How to set the biaxial strain in the (110) plane so that TiN (rock salt) reaches a chosen in-plane stress

We want the biaxial strain in the (110) plane at which TiN (rock salt) has an in-plane stress of −11.007 GPa, give or take 1.000 GPa. The runs below use PET-MAD-S 1.6 in UPET 0.3.1. You can't pick an arbitrary value here. Runs are possible only at -2, -1, +1 and +2 %.

Starting at +1 %, the run gives 4.828 GPa.
At this point the result is too high. The physics helps here: more stretching needs more tensile stress. So −2 % is the sensible next step, and it returns −10.422 GPa.
−2 % is the answer, with −10.422 GPa, reached in two runs.